Our target is a volume per atom of 13.64 Å³ for FeNiPdPt (P4/mmm), within 0.03 Å³, and the setting to vary is the biaxial strain in the (001) plane. Each run is a MACE-MPA-0 calculation in MACE. Only certain settings are open to the calculations here, namely -2.4, -1.2, 0, +1.2 and +2.4 %.

At -2.4 %, the starting point, the result is 13.51 Å³. So far the value is too low. Since stretching a crystal usually gives it more volume, the next setting to try is 0 %, which gives 13.78 Å³. On a straight line through the last two points, the target falls at about -1.2 %. The closest setting we can use is -1.2 %, and it yields 13.65 Å³. That is within the tolerance, so the search stops here.